### Screening crystals of space group Pmmm by volume per atom

Using PW91 in SIESTA 5.4.2, we calculate the volume per atom of 13 crystals of space group Pmmm one at a time until one comes to 15.42 Å³, within 0.30 Å³. The mean atomic mass needs no new calculation. The values for all candidates are these:

| candidate | mean atomic mass (u) |
|---|---|
| TiTaSi2 | 71 |
| Sc4AlInRu2 | 65 |
| Ni2CuIr | 93 |
| Nb3WO8 | 49 |
| Ti3GeO8 | 29 |
| Hf2SiGe | 114 |
| Si3GeO8 | 24 |
| TiTaAlCo | 79 |
| Ti2VWO8 | 38 |
| V2SiGe | 51 |
| Re7W | 186 |
| Zr2SiGe | 71 |
| MnFePt2 | 125 |

Among crystals of space group Pmmm, a higher mean atomic mass has mostly gone together with a larger volume per atom in earlier results. This helps us decide which candidate to try.

1. TiTaAlCo goes first, with a volume per atom of 14.87 Å³.
2. The value is too low. Ni2CuIr has a higher mean atomic mass, namely 93 u, so it comes next, giving 12.14 Å³.
3. The rule of thumb fails for Ni2CuIr, whose result lies further from the target. So the mean atomic mass is not all that counts. We continue. To bring the result up, we choose MnFePt2, whose mean atomic mass is higher at 125 u. The calculation gives 14.41 Å³.
4. Too low, so we move to a higher mean atomic mass and try Re7W (186 u). Its result is 15.24 Å³.

The value agrees with the target within the tolerance, and the search is complete after four runs.